# Searching crystals with the zinc-blende structure for a target mean nearest-neighbour distance

One at a time, 12 crystals with the zinc-blende structure are calculated with optB88-vdW in CP2K 2026.2 until one shows a mean nearest-neighbour distance of 1.9678 Å, within 0.0400 Å. Listed below is the mean atomic mass of every candidate, which is known in advance.

| candidate | mean atomic mass (u) |
|---|---|
| HfN | 96.25 |
| CdS | 72.23 |
| FeN | 34.93 |
| BP | 20.89 |
| CdSe | 95.69 |
| TiN | 30.94 |
| AlP | 28.98 |
| CdTe | 120.00 |
| PdGe | 89.53 |
| CdO | 64.20 |
| InSb | 118.29 |
| InP | 72.90 |

Since earlier results for crystals with the zinc-blende structure show a higher mean atomic mass mostly going with a larger mean nearest-neighbour distance, the candidates are chosen accordingly.

1. For CdS, the first candidate, the result is 2.5803 Å.
2. That is too high, so a crystal with a lower mean atomic mass comes next: BP, whose mean atomic mass is 20.89 u. It gives 1.9727 Å.

Since this is within the tolerance of the target value, this crystal is the one that was looked for, found after two runs.